To determine the strain along [0001] under uniaxial stress at which SiGeO4 (P6_3) attains a minimum direct gap of 4.362 eV, within 0.010 eV, a series of PBEsol calculations was carried out in Quantum ESPRESSO. Only the settings -1.5, 0, +1.5 and +3 % can be examined, as the runs are restricted to these values.

The first calculation, at 0 %, gives 4.437 eV. This is too high, and a single run does not show in which direction to move, so a second calculation is made at +3 %. It gives 4.249 eV.

The straight line connecting the two latest results crosses the target at about +1.2 %, and the nearest available choice, +1.5 %, gives 4.355 eV. That result falls within the tolerance, which brought the search to an end.